Matching a target defect formation energy within rubidium vacancies

Among 9 rubidium vacancies, we look for a defect formation energy of 2.01 eV, within 0.20 eV, and run SevenNet-0 in SevenNet on one candidate at a time. From earlier calculations, the maximum shift of a host atom of each candidate is known:

\begin{tabular}{lrrr}
\hline
candidate & crystal structure & defect & max. shift of a host atom (Å) \\
\hline
RbMgF3 & cubic perovskite & Rb vacancy, cell of 39 atoms & 0.058 \\
CsRbI2 & R-3m & Rb vacancy, cell of 27 atoms & 0.278 \\
RbClO3 & R3m & Rb vacancy, cell of 34 atoms & 0.324 \\
Rb2SnF6 & P-3 & Rb vacancy, cell of 26 atoms & 0.226 \\
RbLaS2 & R-3m & Rb vacancy, −2\% biaxial strain in the (0001) plane, cell of 27 atoms & 0.109 \\
Rb6AsP & P-6m2 & Rb vacancy (next to 1 As, 3 P and 7 Rb), cell of 23 atoms & 0.608 \\
Rb4TeS & R-3m & Rb vacancy (4-fold site), cell of 23 atoms & 0.428 \\
Rb3Bi & P6\_3/mmc & Rb vacancy (11-fold site), cell of 23 atoms & 0.356 \\
RbAuSe & Cmcm & Rb vacancy, +1.6\% biaxial strain in the (100) plane, cell of 23 atoms & 0.424 \\
\hline
\end{tabular}

The choice follows a trend in earlier results for rubidium vacancies: a larger maximum shift of a host atom usually comes with a lower defect formation energy. The first candidate is the Rb vacancy in Rb2SnF6, and its defect formation energy comes out as 5.31 eV. Too high. The next candidate, the Rb vacancy in Rb6AsP, has a larger maximum shift of a host atom (0.608 Å) and yields 0.14 eV. A linear estimate from the last two results suggests a maximum shift of a host atom of about 0.470 Å. Among those left, the Rb vacancy in Rb4TeS is nearest, at 0.428 Å. Its result is 1.88 eV. It is the crystal the search is after, so no further candidate is checked.